The goal was to identify which of 13 crystals of three elements has a transverse speed of sound of 4.5 km/s to within 0.1 km/s. For this purpose, the transverse speed of sound was calculated with PBEsol in the unnamed plane-wave code, one candidate after another. Earlier calculations provide the volume per atom for each candidate, and these values are collected in the following table.

| candidate | structure | volume per atom (Å³) |
|---|---|---|
| Mg2SeS | R-3m | 18.8 |
| TaNbN2 | Cmc2_1 | 10.6 |
| Ca3GeO | Imma | 20.4 |
| MgZn5Te6 | P-31m | 23.4 |
| CuAuPd2 | P3m1 | 14.5 |
| Al7As6P | R3 | 22.5 |
| Si4GeC | P3m1 | 16.9 |
| ZnCd2Te3 | Cmc2_1 | 31.9 |
| ZrHfS4 | P2_1/m | 19.5 |
| Ti2VC3 | Immm | 9.5 |
| Ga2InAs3 | I-4m2 | 24.4 |
| BaCaO4 | P2_1/c | 14.8 |
| BiVO4 | P4/nbm | 12.5 |

Since earlier results for crystals of three elements show that a lower transverse speed of sound is mostly found where the volume per atom is larger, the search was directed accordingly.

The first candidate, ZnCd2Te3, gives a transverse speed of sound of 1.7 km/s. As the value lies below the target, the search continued with Mg2SeS, which has a smaller volume per atom of 18.8 Å³ and gives 3.7 km/s. A straight line through the last two results puts the target at a volume per atom of about 13.6 Å³. Of the candidates left, CuAuPd2 comes nearest, with 14.5 Å³. It gives 2.0 km/s. Unexpectedly in light of the rule of thumb, CuAuPd2 brings the value further from the target, implying that more than the volume per atom is involved. We then continued the search. As the value lies below the target, the search continued with Ti2VC3, which has a smaller volume per atom of 9.5 Å³ and gives 6.3 km/s. Going by a linear estimate through the last two results, the target lies at a volume per atom near 11.6 Å³. Among the remaining crystals, BiVO4 is closest with 12.5 Å³, and it gives 2.6 km/s. A straight line through the last two results puts the target at a volume per atom of about 11.0 Å³. Of those left, TaNbN2 comes nearest (10.6 Å³), and it gives 4.5 km/s. This candidate is accordingly the crystal in question, which brought the search to an end.